We searched 10 crystals that contain arsenic for a band gap of 0.37 eV within 0.05 eV, calculating one candidate at a time with RPBE in GPAW 26.7.0. Prior to these runs, each structure was relaxed with r2SCAN. The known mean atomic mass of each candidate:

| candidate | mean atomic mass (u) |
|---|---|
| Al3Sb2As (Imm2) | 66.56 |
| Na6AsPO8 (P23) | 23.24 |
| Al3InAs2P2 (P1) | 50.94 |
| Al3Sb2As (Cm) | 66.56 |
| BeSnAs2 (I-42d) | 69.39 |
| GaAs (wurtzite) | 72.32 |
| Al6Sb3As2P (Pm) | 59.00 |
| Al6As5P (Pm) | 47.29 |
| AlGa2SbAs2 (Pm) | 73.01 |
| In3SbAsP (Cm) | 95.35 |

Among crystals that contain arsenic, a higher mean atomic mass has mostly gone with a smaller band gap in earlier results. The choice follows this.

1. First up is Al3Sb2As (Imm2): 1.14 eV.
2. Too high. Next is AlGa2SbAs2, with the higher mean atomic mass of 73.01 u, giving 0.35 eV.

That matches 0.37 eV within tolerance, and this crystal is the one looked for, found after two runs.